**Search among crystals that contain rhenium for a specified density**

Among 14 crystals that contain rhenium, a crystal with a density of 12.1 g/cm³ ± 0.4 g/cm³ is sought. Candidates are calculated one after another using VASP 6.6.1 at the LDA level.

The mean atomic mass is known for all candidates, as shown in the table.

| candidate | structure | mean atomic mass (u) |
|---|---|---|
| GaReSi | P4/nmm | 94.67 |
| CdRe | P4/mmm | 149.31 |
| TaRe | Cmmm | 183.58 |
| MgRe3 | Fm-3m | 145.73 |
| ReSb | rock salt | 153.99 |
| AuRe | P4/mmm | 191.59 |
| Zn3Re | Cu3Au type | 95.59 |
| ZnRe | P4/mmm | 125.80 |
| AuRe3 | Cu3Au type | 188.90 |
| ReTc | WC type | 141.61 |
| Re2C | P6_3/mmc | 128.14 |
| ReSbN | P4/nmm | 107.33 |
| ReB2 | P6_3/mmc | 69.28 |
| Cd3Re | Cu3Au type | 130.86 |

For crystals that contain rhenium, earlier results indicate that the density is mostly higher where the mean atomic mass is higher. The candidates are chosen on this basis. AuRe was calculated first and yielded 20.8 g/cm³. To bring the value down, the search moved to a lower mean atomic mass: GaReSi, with 94.67 u, gave 11.8 g/cm³. This is within the tolerance of the target, so this crystal is the one sought, and the search was ended after two runs.